The question is which of 10 crystals that contain niobium has an electron–phonon coupling constant of 0.20, within 0.04. We calculate the electron–phonon coupling constant one candidate at a time, with PBEsol in the unnamed plane-wave code. Earlier calculations give the Drude plasma energy of each candidate, as listed below.

| candidate | structure | Drude plasma energy (eV) |
|---|---|---|
| TaNb3 | P4/mmm | 8.7 |
| TiNbSi4 | F222 | 4.2 |
| TaNbMo | P3m1 | 7.6 |
| NbMoN | P3m1 | 6.5 |
| Nb3AlRu2 | P4/mmm | 4.4 |
| TiNbC2 | R-3m | 5.8 |
| NbVC2 | R-3m | 5.4 |
| NbCo2Rh | P4/mmm | 4.8 |
| NbAlPC | P3m1 | 4.3 |
| TaNbCN | R3m | 7.1 |

Earlier results for crystals that contain niobium show that those with a higher Drude plasma energy mostly have a larger electron–phonon coupling constant, and this guides the choice. We start with TaNbCN, which gives 0.76. That is too high, so we turn to a crystal with a lower Drude plasma energy: NbCo2Rh, whose Drude plasma energy is 4.8 eV. It gives 0.22. That matches the target of 0.20, so this crystal is the one sought.